Using PET-MAD-S 1.6 in UPET 0.3.1, I calculated the elastic constant C12 for one candidate at a time, to find which of 15 crystals that contain niobium reaches 222.12 GPa within 7.00 GPa. As a starting point, here are the mean nearest-neighbour distances of the candidates from earlier calculations.

```json
[
  {"candidate": "Ti3Nb2N5", "structure": "R-3m", "mean nearest-neighbour distance (Å)": 2.1449},
  {"candidate": "Nb3Al", "structure": "Fm-3m", "mean nearest-neighbour distance (Å)": 2.8310},
  {"candidate": "LiNbP2", "structure": "R-3m", "mean nearest-neighbour distance (Å)": 2.5597},
  {"candidate": "TiNbAlC", "structure": "P6_3mc", "mean nearest-neighbour distance (Å)": 2.3130},
  {"candidate": "Ti3NbN4", "structure": "P4/mmm", "mean nearest-neighbour distance (Å)": 2.1112},
  {"candidate": "HfTi2NbN4", "structure": "P4mm", "mean nearest-neighbour distance (Å)": 2.1157},
  {"candidate": "TaNbC2", "structure": "P321", "mean nearest-neighbour distance (Å)": 2.1429},
  {"candidate": "HfTaNbN3", "structure": "I4mm", "mean nearest-neighbour distance (Å)": 2.1900},
  {"candidate": "Nb4As3C", "structure": "P3m1", "mean nearest-neighbour distance (Å)": 2.5053},
  {"candidate": "Nb5MoP3C3", "structure": "P3m1", "mean nearest-neighbour distance (Å)": 2.3077},
  {"candidate": "NbRh3", "structure": "Cu3Au type", "mean nearest-neighbour distance (Å)": 2.7344},
  {"candidate": "NbAl2", "structure": "P6/mmm", "mean nearest-neighbour distance (Å)": 2.6496},
  {"candidate": "Nb4Ru2CN", "structure": "P-3m1", "mean nearest-neighbour distance (Å)": 2.3233},
  {"candidate": "TiNbSiC", "structure": "R3m", "mean nearest-neighbour distance (Å)": 2.2799},
  {"candidate": "NbMoSiC", "structure": "R3m", "mean nearest-neighbour distance (Å)": 2.2716}
]
```

For crystals that contain niobium, earlier results indicate that the elastic constant C12 is mostly lower where the mean nearest-neighbour distance is larger. The choice of candidates followed this.

1. I began with Nb5MoP3C3, whose elastic constant C12 came out as 127.26 GPa.
2. This value is too low. A smaller mean nearest-neighbour distance was called for, so I chose HfTi2NbN4, at 2.1157 Å, which gave 220.32 GPa.

This crystal is therefore the one sought, found after two runs.